Question: at which pressure does the band gap of BN (Fmm2) reach 3.083 eV, within 0.020 eV? We answer this with rev-vdW-DF2 calculations in VASP. Runs are only possible at 0, 1, 2 and 4 GPa.

The first run, at 0 GPa, gives 3.352 eV. Run one sat at the edge of the available settings. The value it gave was too high. So the search can only move one way from here. Next up is 1 GPa, which gives 3.212 eV. A linear estimate from the last two points puts the target near 1.9 GPa. We run 2 GPa, the closest setting. It gives 3.093 eV. The result falls within the tolerance. The search is done, with three runs in total.